## Looking through crystals that contain tin for the required volume per atom

This search covers 11 crystals that contain tin. The target is a volume per atom of 10.74 Å³, with a tolerance of 0.60 Å³, and I calculate the candidates singly with LAK in VASP 6.6.1. For every candidate I already have the mean atomic mass, given in this table.

| candidate | structure | mean atomic mass (u) |
|---|---|---|
| Ba2TiSnO6 | Pmm2 | 54 |
| ZrGe2SnO6 | P4/mmm | 45 |
| ZnSnP2 | P-4m2 | 62 |
| Zn4SiSnO8 | F-43m | 38 |
| BaAl2SnO6 | P4/mmm | 41 |
| SiSnC2 | R3m | 43 |
| SiSn3 | P3m1 | 96 |
| Ge5Sn | Imm2 | 80 |
| Si7Sn | P-4m2 | 39 |
| Ti2SnPb3O9 | Pm | 65 |
| Nb3Sn | Pm-3n | 99 |

I used a trend from earlier results for crystals that contain tin. Those with a higher mean atomic mass mostly also have a larger volume per atom.

The first calculation, for SiSnC2, gives 13.42 Å³. The value is above the target. I therefore chose Si7Sn, with its lower mean atomic mass of 39 u, and got 22.15 Å³. The result for Si7Sn moved away from the target, against the rule of thumb, so the mean atomic mass is not all that counts. I continue the search. Since the result is too high, I moved to Zn4SiSnO8, whose mean atomic mass is lower at 38 u. The result is 10.93 Å³. This crystal is the one that matches the target of 10.74 Å³, so the search is complete.